The aim is to find the biaxial strain in the (11-20) plane at which B2CS (R3m) has a density of 3.18 g/cm³, within 0.01 g/cm³. The runs use PBEsol in VASP. The possible settings are -2.4, -1.2, 0, +1.2 and +2.4 %. Values between them were not calculated.

The search starts at 0 %. This gives 3.05 g/cm³. The result so far was too low. Since stretching a crystal usually lowers its density, the next run used −2.4 %. It gave 3.18 g/cm³. This is close enough to the target. The search took two runs in all.